Among 9 crystals of space group P6_3/mmc that contain sulfur, one with a volume per atom of 17.74 Å³ is sought, within 0.20 Å³. The candidates are calculated one by one with LDA in the unnamed plane-wave code. Below is the mean atomic mass of each candidate, known before the search.

| candidate | mean atomic mass (u) |
|---|---|
| PbSbS2 | 98.27 |
| BaNbS3 | 65.28 |
| BaZrS3 | 64.95 |
| BaVS3 | 56.89 |
| Zr2SN2 | 48.50 |
| NbPbS2 | 91.06 |
| AlCuS2 | 38.66 |
| TaPbS2 | 113.07 |
| BaTaS3 | 82.89 |

Earlier results for crystals of space group P6_3/mmc that contain sulfur show a trend. Those with a higher mean atomic mass mostly have a larger volume per atom. This trend guides the choice of candidates.

Candidate one is NbPbS2. Its calculated volume per atom is 20.85 Å³.

The result is above the target. The next candidate should have a lower mean atomic mass. That is BaNbS3, at 65.28 u, which gives 21.69 Å³.

BaNbS3 did not follow the tendency. Its result is further from the target. The mean atomic mass is not the whole story, and the search goes on. To bring the value down, we go to a crystal with a lower mean atomic mass: AlCuS2, at 38.66 u. This gives 17.76 Å³.

This matches the target of 17.74 Å³ within the tolerance. The search ends with this crystal.